Candidates: 11 crystals that contain barium. Target: a minimum direct gap of 2.106 eV, within 0.060 eV. Method LDA, code Quantum ESPRESSO 7.5, one candidate per run.

The volume per atom of each candidate is known from previous calculations:

```
candidate,volume per atom (Å³)
Ba8Bi4NF (C2/m),36.048
Ba2NbGaO6 (P4/mmm),12.828
BaZr2PbO6 (Cmmm),13.996
BaSrZrPbO6 (Pmmm),14.418
BaO (P6_3/mmc),23.756
Ba2NCl (R-3m),26.034
BaBeTe2 (P3m1),33.831
BaO2 (I4/mmm),15.708
Ba2TiSnO6 (P4/mmm),12.996
BaZrSeO2 (P4/mmm),18.831
BaCaTi2O6 (P4/mmm),11.651
```

Among crystals that contain barium, a larger volume per atom mostly goes with a smaller minimum direct gap, according to earlier results. The search uses this.

1. The first candidate is Ba2NCl, with a calculated minimum direct gap of 0.768 eV.
2. The result falls short of the target. Next is a crystal with a smaller volume per atom, Ba2TiSnO6 (12.996 Å³), which gives 2.096 eV.

This crystal meets the criterion, so no further candidates are checked.